The question is at which thickness of a hydrogen-capped film with (110) faces the minimum direct gap of Si (diamond) reaches 1.7 eV, to within 0.1 eV. Calculations with VASP at the r2SCAN level are used to answer it. The calculations start from structures that had been relaxed with PBE. Calculations are, however, available only at 5.8, 9.7, 13.6 and 17.4 Å, so the answer must be drawn from these settings alone.

A first calculation at 9.7 Å produces 1.3 eV. The value falls short of the target. Since one run alone does not reveal the direction of change, a further calculation is performed at 5.8 Å, yielding 1.7 eV. The result lies within the tolerance, so no further runs are needed.